The runs below search for the pressure that gives TiRu (CsCl type) a lattice parameter a of 3.066 Å, allowing 0.001 Å either way. They were done with PET-OMat-S in UPET. Calculations exist at 0, 1.5, 3 and 4.5 GPa. Settings in between were not run.

At 1.5 GPa, the first calculation gives 3.073 Å. The value so far is too high. Since pressure usually shortens the lattice parameters, the next run uses 4.5 GPa, which gives 3.059 Å. The last two runs define a straight line that meets the target at about 3.0 GPa. The nearest setting available is 3 GPa, where the calculation gives 3.066 Å. Since this falls within the tolerance, the search is complete.